So, for Zn2SeS (P-4m2), we're looking for the share of Zn replaced by Mg where the volume per atom comes out at 21.561 Å³, within 0.200 Å³. Each run is a PBEsol calculation in GPAW 26.7.0. The runs available to us cover 0, 25, 50, 75 and 100 %, and nothing in between.

We start at 75 % and get 23.369 Å³. Too high, then. With a single point there's no telling which direction helps, so we try 25 % and get 21.592 Å³. That is within the tolerance, so we stop.